## Finding the strain along [001] under uniaxial stress at which BaTiO3 (cubic perovskite) reaches a target density

Here the strain along [001] under uniaxial stress is varied until the density of BaTiO3 (cubic perovskite) comes to 6.133 g/cm³, allowing 0.006 g/cm³ either way. Each run is a PBEsol calculation in SIESTA. The set of settings is fixed at -1, 0, +1 and +2 %, and runs outside that set are not possible.

At 0 % the result is 6.146 g/cm³.

The value so far is too high. Since stretching a crystal usually lowers its density, the next setting to try is +2 %, which gives 6.084 g/cm³.

The results at 0 % and +2 % bracket the target. A run at +1 %, in between, gives 6.116 g/cm³.

The neighbouring settings 0 % and +1 % give results on either side of 6.133 g/cm³, but both miss the tolerance, and there is nothing in between to try. The better of the two is 0 %, with 6.146 g/cm³. Linear interpolation between them suggests the target would be reached at about +0.4 %.

The full list of runs, in the order they were carried out, is below.

| strain (%) | density (g/cm³) |
|---|---|
| 0 | 6.146 |
| 2 | 6.084 |
| 1 | 6.116 |